Among 10 crystals of space group Imm2 that contain phosphorus, one with a formation energy of -0.4307 eV/atom, within 0.0090 eV/atom, was sought by calculating candidates in sequence with Quantum ESPRESSO 7.5 and PBEsol. Earlier calculations give the volume per atom for every candidate, as shown below.

| candidate | volume per atom (Å³) |
|---|---|
| GaIn2SbP2 | 26.144 |
| Ga2InP3 | 21.691 |
| Al3Ga2AsP4 | 20.753 |
| Al2GaSbP2 | 22.875 |
| Al2Ga3As2P3 | 21.209 |
| In5Sb3P2 | 30.506 |
| Ga2InSbP2 | 24.226 |
| GaIn2P3 | 23.452 |
| In5As3P2 | 27.020 |
| AlIn2AsP2 | 24.409 |

For crystals of space group Imm2 that contain phosphorus, earlier results indicate that the formation energy is mostly higher where the volume per atom is larger. I chose the candidates accordingly.

I began with AlIn2AsP2, which gave -0.3089 eV/atom. This is too high, so I turned to a crystal with a smaller volume per atom: Al2Ga3As2P3, whose volume per atom is 21.209 Å³. It gave -0.4160 eV/atom. From the last two results, a linear estimate pointed to a volume per atom of about 20.770 Å³. Among the remaining candidates, Al3Ga2AsP4 was closest, with 20.753 Å³, and its result was -0.4755 eV/atom. The results and the search rule place the wanted crystal at a volume per atom between 20.753 Å³ and 21.209 Å³. Because no untried candidate lies in that range, the search ends here after three runs. Of the crystals computed, Al2Ga3As2P3 came nearest, at -0.4160 eV/atom.